**On the surface energy of films that contain strontium and the search for a target value**

The aim is to find, among 9 films that contain strontium, a crystal whose surface energy equals 1.2 J/m² to within 0.1 J/m². Candidates are evaluated successively by PBEsol calculations with the unnamed plane-wave code.

Previously calculated values of the mean nearest-neighbour distance are available for all candidates and are reported in the table that follows.

```json
[
  {"candidate": "Sr2ZnBiP(010)", "crystal structure": "P2_1/m", "film": "6.7 Å", "mean nearest-neighbour distance (Å)": 2.653},
  {"candidate": "SrCl2(110)", "crystal structure": "fluorite", "film": "17.1 Å", "mean nearest-neighbour distance (Å)": 2.937},
  {"candidate": "SrCaTe2(110)", "crystal structure": "P4/mmm", "film": "12.9 Å", "mean nearest-neighbour distance (Å)": 3.173},
  {"candidate": "Sr3Fe2O5(010)", "crystal structure": "Immm", "film": "5.7 Å", "mean nearest-neighbour distance (Å)": 2.067},
  {"candidate": "SrBiIO2(100)", "crystal structure": "Cmcm", "film": "8.8 Å", "mean nearest-neighbour distance (Å)": 2.443},
  {"candidate": "SrNiO2(001)", "crystal structure": "Cmcm", "film": "5.6 Å", "mean nearest-neighbour distance (Å)": 2.006},
  {"candidate": "SrLa(11-20)", "crystal structure": "WC type", "film": "3.9 Å", "mean nearest-neighbour distance (Å)": 3.728},
  {"candidate": "Sr2CoCu2S2O2(100)", "crystal structure": "I4/mmm", "film": "3.8 Å", "mean nearest-neighbour distance (Å)": 2.166},
  {"candidate": "SrSi2(001)", "crystal structure": "P4_332", "film": "9.7 Å", "mean nearest-neighbour distance (Å)": 2.629}
]
```

For films that contain strontium, prior data suggest that the mean nearest-neighbour distance and the surface energy move in opposite directions: a larger mean nearest-neighbour distance mostly coincides with a lower surface energy. This relation is used to guide the search.

1. The search starts with SrLa(11-20), which gives 0.7 J/m².
2. This result is too low, so a crystal with a smaller mean nearest-neighbour distance is chosen next: Sr2ZnBiP(010), with a mean nearest-neighbour distance of 2.653 Å. It gives 0.8 J/m².
3. The result being too low, the search proceeds to SrNiO2(001), whose mean nearest-neighbour distance of 2.006 Å is smaller. It returns 1.1 J/m².

With this result, the desired crystal has been found after three runs in total.